We search 9 films that contain oxygen for a minimum direct gap of 3.02 eV, within 0.10 eV, calculating one candidate at a time with PBEsol in GPAW 26.7.0.

Known from earlier work, the mean nearest-neighbour distance of each candidate is shown below.

```
candidate      crystal structure                    film  mean nearest-neighbour distance (Å)
Sr2PdO3(001)                Immm                   6.4 Å                                2.200
HfTiO4(110)               I4_1md                   4.7 Å                                1.861
ZrHfO4(001)                 P2_1                  10.5 Å                                2.020
CaMoO4(001)               I4_1/a                   5.7 Å                                1.852
Nb2SeCO2(100)               P2_1                   5.4 Å                                1.970
TaAlO4(001)                    –  10 Å, O at the surface                                1.870
Al2CO(11-20)               P-6m2                   5.2 Å                                1.939
MgO(001)               rock salt                   8.4 Å                                2.101
SnSiO4(110)               C222_1                  10.2 Å                                1.704
```

Among films that contain oxygen, a larger mean nearest-neighbour distance has mostly gone with a smaller minimum direct gap in earlier results, and the search uses this. The first candidate is Sr2PdO3(001), with a minimum direct gap of 0.41 eV. Too low. The next candidate should have a smaller mean nearest-neighbour distance, so we take TaAlO4(001) (1.870 Å). Its result is 2.98 eV. The search stops here, since this crystal meets the requirement. It took two runs.